Finding the biaxial strain in the (010) plane at which Zr3HfO8 (Pmm2) reaches a wanted density

This search targets a density of 6.81 g/cm³ (within 0.01 g/cm³) for Zr3HfO8 (Pmm2), varying the biaxial strain in the (010) plane. All runs use PBE in the unnamed plane-wave code. Runs can be performed at 0, +1, +2 and +3 %, but not at any intermediate setting.

We start at +1 %, which gives 6.89 g/cm³. Because stretching a crystal usually lowers its density, a value that is too high points toward +3 %. That run gives 6.73 g/cm³. Drawing a straight line through the latest two points puts the target near +2.0 %. At +2 %, the closest setting, the result is 6.81 g/cm³. This matches the target of 6.81 g/cm³ within the tolerance, so the search ends.